Candidates from 14 crystals of four elements are calculated one by one with PBEsol in CP2K 2026.2 until one has a volume per atom of 12.50 Å³ within 0.60 Å³.

The known mean atomic mass of the candidates is as follows:

\begin{tabular}{lr}
\hline
candidate & mean atomic mass (u) \\
\hline
BaTiCuO4 (I4mm) & 44.68 \\
TiNbNO3 (P2\_1) & 33.80 \\
ZrHfTi2Si4 (Pm) & 59.72 \\
AlIn2As2N (I-4m2) & 70.08 \\
Ba2ZrTiSe6 (Fm-3m) & 88.76 \\
LuAgSO (I-4m2) & 82.72 \\
BaIn2AgIr (I4mm) & 133.41 \\
Zn2Pb6Se5S3 (Pm) & 116.56 \\
CuBC4N4 (P-43m) & 17.84 \\
Ba2NbSnO6 (P4/mmm) & 58.23 \\
Ga4In3As5P2 (R3m) & 75.71 \\
Ge6Te2Se3S (C2/m) & 80.00 \\
AlIn2Sb2N (I-4m2) & 85.69 \\
ZnCd2SeS2 (Imm2) & 72.22 \\
\hline
\end{tabular}

Among crystals of four elements, a higher mean atomic mass has mostly gone with a larger volume per atom in earlier results. The choice is guided by this.

LuAgSO comes first and gives 16.83 Å³.

This is too high, so a crystal with a lower mean atomic mass follows: Ba2NbSnO6 (58.23 u), which gives 14.78 Å³.

The straight line through the last two results reaches the target near a mean atomic mass of 30.99 u. The nearest candidate left is TiNbNO3 (33.80 u), with 10.17 Å³.

A straight line through the last two results puts the target at a mean atomic mass of about 46.15 u. Of those left, BaTiCuO4 (44.68 u) comes nearest and gives 12.66 Å³.

It is thus the crystal sought, identified after four runs.